### Picking a crystal with a set band gap from crystals that contain carbon

Among 12 crystals that contain carbon, we look for one with a band gap of 2.38 eV, within 0.07 eV, calculating each candidate separately with G0W0@PBE in ABINIT 10.8.3. Structural relaxation was done beforehand, with PBEsol. The known values of the mean atomic mass for all candidates are as follows.

\begin{tabular}{lr}
\hline
candidate & mean atomic mass (u) \\
\hline
GeC (zinc blende) & 42 \\
Si2PbC3 (P3m1) & 50 \\
HfSiC2 (P3m1) & 58 \\
MgAl2C2 (P-3m1) & 20 \\
ZrC (zinc blende) & 52 \\
Si2SnC3 (P3m1) & 35 \\
SiC (wurtzite) & 20 \\
TiC (zinc blende) & 30 \\
Cs2PtC2 (P-3m1) & 97 \\
Si2GeC3 (P3m1) & 27 \\
TiSiC2 (P3m1) & 25 \\
Sc2CS (P3m1) & 33 \\
\hline
\end{tabular}

Among crystals that contain carbon, a higher mean atomic mass mostly goes with a smaller band gap, according to earlier results. The search uses this to choose the next candidate. Calculating TiC first gives a band gap of 0.69 eV. Too low. A lower mean atomic mass should help, so MgAl2C2 (20 u) comes next and yields 2.37 eV. The result is close enough to 2.38 eV, so this crystal is the one the search was looking for.